The search covered 9 crystals of space group Cmmm, and the aim was a density of 7.5 g/cm³, within 0.2 g/cm³. The density was obtained for each candidate in turn with PBEsol in VASP.

For every candidate, the mean atomic mass had been known beforehand. The values are given below.

| candidate | mean atomic mass (u) |
|---|---|
| CdAuSi8 | 53 |
| Mg3ZnF8 | 24 |
| HfTiC | 79 |
| MnIr5 | 169 |
| TiWO4 | 49 |
| ZrNb7N8 | 53 |
| Ta2NiO6 | 57 |
| Ti3PbO8 | 40 |
| RuMo3Si8 | 51 |

Among crystals of space group Cmmm, a higher mean atomic mass had mostly gone with a higher density in earlier results. The choice of candidates followed this trend.

The search began with ZrNb7N8, which gave 8.3 g/cm³. The value lay above the target. The next candidate therefore had a lower mean atomic mass: TiWO4, with 49 u, which gave 7.6 g/cm³. This crystal matched the target, and the search was complete after two runs.